# Target formation energy within crystals of space group P6/mmm that contain bismuth

Among 8 crystals of space group P6/mmm that contain bismuth, one with a formation energy of 0.10 eV/atom, within 0.01 eV/atom, is sought. Each candidate gets its own PBE calculation in CP2K. Each candidate and its mean nearest-neighbour distance, computed earlier:

| candidate | mean nearest-neighbour distance (Å) |
|---|---|
| MgBi2 | 3.30 |
| Hg2Bi | 3.19 |
| Pb2Bi | 3.34 |
| AgBi2 | 3.23 |
| AuBi2 | 3.18 |
| In2Bi | 3.27 |
| Cd2Bi | 3.11 |
| Ag2Bi | 2.99 |

In crystals of space group P6/mmm that contain bismuth, mean nearest-neighbour distance is a useful guide, since earlier results mostly pair a larger mean nearest-neighbour distance with a lower formation energy.

The first candidate is Cd2Bi. Its formation energy comes out as 0.12 eV/atom.

Since the value is too high, AuBi2 is tried next for its larger mean nearest-neighbour distance of 3.18 Å. It gives 0.25 eV/atom.

AuBi2 breaks the rule of thumb: its result lies further from the target. The mean nearest-neighbour distance does not settle everything, and the search continues. Since the value is too high, Pb2Bi is tried next for its larger mean nearest-neighbour distance of 3.34 Å. It gives 0.10 eV/atom.

This is the crystal sought, and the search ends.